Our task is to find the share of Cl replaced by H for which the mean nearest-neighbour distance of NaCl (rock salt) comes to 2.6826 Å, allowing a deviation of 0.0200 Å. The calculations are done with PET-OMAD-S in UPET 0.3.1. Runs were not possible at arbitrary settings. We could use 0, 25, 50, 75 and 100 % and no others.

We begin at 25 % and obtain 2.7544 Å.
We are above the target. To learn which way to go, we need a second run, and at 0 % it gives 2.8052 Å.
Drawing a straight line through the last two results, we expect the target near 60 %. We take the closest setting we can, 50 %, and get 2.6888 Å.
This meets the target within the tolerance, and the search stops here. All together, three runs were made.